### A target elastic constant C11 among crystals of space group P-42m

Calculations with PET-OMAD-S+D3(BJ) in UPET are made, candidate by candidate, to find which of 8 crystals of space group P-42m reaches an elastic constant C11 of 77.8 GPa within 6.0 GPa. The formation energy of each candidate is known from earlier calculations and is listed below.

| candidate | formation energy (eV/atom) |
|---|---|
| ScAl2GaN4 | -1.3200 |
| YScAl2N4 | -1.4722 |
| ScAl2InN4 | -1.1683 |
| Y2GaInN4 | -0.9107 |
| Ga4SbAs2P | -0.2139 |
| In4SbAs2P | -0.0770 |
| YAl2GaN4 | -1.1900 |
| GaInB2N4 | -0.4060 |

Earlier results for crystals of space group P-42m show that those with a higher formation energy mostly have a lower elastic constant C11. For crystals of space group P-42m, this is used to guide the choice.

The first candidate is ScAl2GaN4, with a calculated elastic constant C11 of 244.8 GPa. As the last value lies above the target, Ga4SbAs2P, with a higher formation energy of -0.2139 eV/atom, follows. It yields 101.2 GPa. With the result too high, In4SbAs2P is calculated next, as its formation energy of -0.0770 eV/atom is higher. The value obtained is 77.6 GPa. This is the crystal that was looked for. The search is concluded after three runs.